Tuning the lattice parameter c of Li2TaNbO6 (R3) by pressure

The task is to find the pressure at which Li2TaNbO6 (R3) has a lattice parameter c of 13.6406 Å, to within 0.0100 Å. The calculations use PBEsol in the unnamed code. The calculations can be set up for the following settings and no others: 0, 2, 4, 6 and 8 GPa.

A first run at 2 GPa returns 13.7394 Å.

It is known that pressure usually shortens the lattice parameters. The value so far is too high, so the next run uses 4 GPa, with a result of 13.6870 Å.

A straight line through the last two points hits the target at about 5.8 GPa. At 6 GPa, the closest available, we obtain 13.6373 Å.

This meets the target of 13.6406 Å within the tolerance, and the search stops.